At which share of Pt replaced by Pd does the lattice parameter a of Pt3Sn4 (C2/m) reach 7.3600 Å, within 0.0009 Å? We answer this with PBEsol calculations in VASP. The calculations cover only the settings 0, 16.7, 66.7, 83.3 and 100 %.

A first calculation at 0 % returns 7.4343 Å. An extreme setting starts the search, and its result exceeds the target. This leaves candidates on one side only. Among them, 16.7 % comes next and gives 7.4200 Å. A linear estimate from the last two runs places the target near 87 %. We run at 83.3 %, the closest available setting, and obtain 7.3581 Å. Since the target falls between the values at 16.7 % and 83.3 %, the next run goes to 66.7 %, which lies between them. We obtain 7.3603 Å. Here the result reaches the target of 7.3600 Å within the tolerance, and the search ends. Interpolation places the setting for exactly 7.3600 Å at about 69.0 %.